The task is to find the biaxial strain in the (11-20) plane that puts the mean nearest-neighbour distance of WSi2 (P6_222) at 2.5165 Å, with a tolerance of 0.0040 Å. We calculate with r2SCAN+rVV10, using VASP. The available settings are -2, -1, 0, +1 and +2 %. There are no runs at any other setting.

The first calculation, at +1 %, yields 2.5783 Å.

We know that stretching a crystal usually moves its atoms apart. With the current value too high, that points to 0 %, and the run there gives 2.5600 Å.

A straight line through the last two runs reaches the target at about -2.4 %. The nearest available setting is -2 %, which gives 2.5143 Å.

That meets the target of 2.5165 Å within the tolerance, which ends the search.